Which of 13 sheets that contain germanium has an electron affinity of 4.739 eV, within 0.060 eV? I worked through them one at a time with rVV10 calculations in VASP 6.6.1.

I collected the band gap of the candidates from earlier calculations in this table:

```
candidate           form  band gap (eV)
GeSnI2Br2       3 layers            1.6
GeBiTe3         2 layers            0.4
Al2Ge2Se5   single layer            0.2
Ge2BrN      single layer            1.1
GeS             4 layers            1.5
InGeTe3     single layer            0.7
GeSnF4      single layer            3.9
GeSe        single layer            1.2
Cr2SiGeTe6  single layer            0.4
HfTiGe2Te8  single layer            0.5
Cr2SiGeSe6      2 layers            0.8
Sc2Ge2Se5       2 layers            0.9
GeSbTe3     single layer            0.6
```

I chose the next candidate using a trend from earlier results: for sheets that contain germanium, a larger band gap mostly means a smaller electron affinity.

The first candidate is GeSnI2Br2, and its electron affinity comes out as 4.449 eV. The value is too low, so GeSe is tried next for its smaller band gap of 1.2 eV. It gives 3.557 eV. That result for GeSe goes against the trend, so the band gap alone doesn't decide it. I continued from this point. To bring the value up, Al2Ge2Se5 is chosen for its smaller band gap (0.2 eV). Result: 5.261 eV. Linearly, the last two results point to a band gap of about 0.5 eV. The nearest remaining crystal is HfTiGe2Te8 with 0.5 eV. It comes out at 4.336 eV. That is too low. The next candidate has a smaller band gap. It is GeBiTe3, at 0.4 eV, and it gives 4.745 eV. That matches 4.739 eV, so this is the crystal I was after, found in five runs.